At which biaxial strain in the (0001) plane does GaBSbP (P3m1) have a density of 5.01 g/cm³? We accept a deviation of 0.01 g/cm³. The calculations use PBEsol in ABINIT. The available settings are 0, +1, +2 and +3 %. No other values can be used.

Run 1 is at +2 %. We get 4.93 g/cm³.

The value so far is too low. Since stretching a crystal usually lowers its density, we move to +1 %. It gives 5.01 g/cm³.

The result is within the tolerance. The search is done.